### Searching crystals of space group P4_12_12 for a given band gap

Target: a band gap of 6.241 eV, with a tolerance of 0.100 eV, from a pool of 9 crystals of space group P4_12_12. We calculate candidates one by one with r2SCAN in VASP 6.6.1. We used structures already relaxed with PBEsol and did not relax them again.

This table gives the known mean atomic mass for every candidate.

```
candidate,mean atomic mass (u)
CO2,14.7
TeO2,53.2
LiInO2,38.4
LiScO2,21.0
SiO2,20.0
LiAlO2,16.5
GeO2,34.9
LiGaO2,27.2
SnF2,52.2
```

For crystals of space group P4_12_12, earlier results point to a pattern: when the mean atomic mass is higher, the band gap is mostly smaller. We choose candidates with that in mind.

First up is CO2, which gives 7.382 eV. Above the target, so a higher mean atomic mass is next: LiGaO2 with 27.2 u. Result: 3.906 eV. A straight line through the last two results puts the target at a mean atomic mass of about 18.8 u. The nearest remaining candidate is SiO2, at 20.0 u, and it gives 6.214 eV. That matches the target 6.241 eV within the tolerance, so this is the crystal we wanted.